## Tuning the volume per atom of CoNi4Si10 (C2/m) through the biaxial strain in the (001) plane

We search for the biaxial strain in the (001) plane that gives CoNi4Si10 (C2/m) a volume per atom of 13.140 Å³ within 0.010 Å³. The volume per atom is calculated with PBE in CP2K 2026.2. Only the settings -1, -0.5, 0, +0.5 and +1 % are available for calculation.

Starting at 0 %, the result is 13.250 Å³. The search has so far given a value that is too high. We used the fact that stretching a crystal usually gives it more volume to choose the next setting. That setting is -0.5 %. The result is 13.191 Å³. Drawing a straight line through the last two runs gives about -0.93 %. At -1 %, the nearest available setting, the result is 13.134 Å³. At -1 %, the result of 13.134 Å³ meets the target. This required three runs.